Target: a volume per atom of 22.2 Å³ for Si2Ge (Cm), to within 0.1 Å³, by varying the pressure. Calculations were done with GFN1-xTB in tblite. Only 0, 2, 4 and 6 GPa can be used as settings for the runs.

Starting at 0 GPa, we obtain 22.8 Å³. At this stage the value is too high. Given that pressure lowers the volume per atom, the next setting is 4 GPa, at 21.8 Å³. The last two points, joined by a straight line, meet the target at about 2.4 GPa. We used 2 GPa, the nearest setting, which gives 22.2 Å³. That falls within the tolerance, which ends the search after three runs.

For reference, the table below gives every run in the order it was made.

```
pressure (GPa)  volume per atom (Å³)
0                               22.8
4                               21.8
2                               22.2
```